To see where the volume per atom of Sb4N3F3 (C2/m) comes to 14.11 Å³ within 0.10 Å³, I varied the pressure and calculated each case with PET-MAD-S 1.6 in UPET 0.3.1. Runs are possible only at 0, 3, 6 and 12 GPa.

Starting at 0 GPa, I got a value of 15.63 Å³. The value so far was too high. Since pressure lowers the volume per atom, I knew which side to go to, and the next run at 6 GPa gave 14.18 Å³. Close enough to the target, so I stopped here.